Calculations with MACE-MPA-0 in MACE 0.3.16 are used to search 10 crystals that contain nitrogen for a Debye temperature of 438 K, within 7 K. One candidate is calculated at a time.

For all candidates, the mean atomic mass is available in advance, as given in the following table.

\begin{tabular}{lrr}
\hline
candidate & structure & mean atomic mass (u) \\
\hline
TaNb3N4 & C2/m & 64.46 \\
Sc3Al3Ga2N8 & Pm & 29.21 \\
Al2PN & Pmn2\_1 & 24.74 \\
AlNO4 & P3\_221 & 17.50 \\
ScAlN2 & P4/mmm & 24.99 \\
Ta2WN3 & P-62m & 97.96 \\
GaInN2 & P-4m2 & 53.14 \\
ZrRuN2 & P4/mmm & 55.08 \\
HfTi2Nb2N5 & R3m & 53.01 \\
ZrCrMoN3 & P3m1 & 46.87 \\
\hline
\end{tabular}

The selection relies on a trend seen in earlier results for crystals that contain nitrogen: those with a higher mean atomic mass mostly have a lower Debye temperature.

A first calculation, for Sc3Al3Ga2N8, gives 600 K. The result lies above the target, so HfTi2Nb2N5 is taken next because of its higher mean atomic mass of 53.01 u. It gives 583 K. With the result too high, a candidate with a higher mean atomic mass is selected, namely TaNb3N4 at 64.46 u. It yields 433 K. This crystal matches the target of 438 K within the tolerance. The search ends after three runs.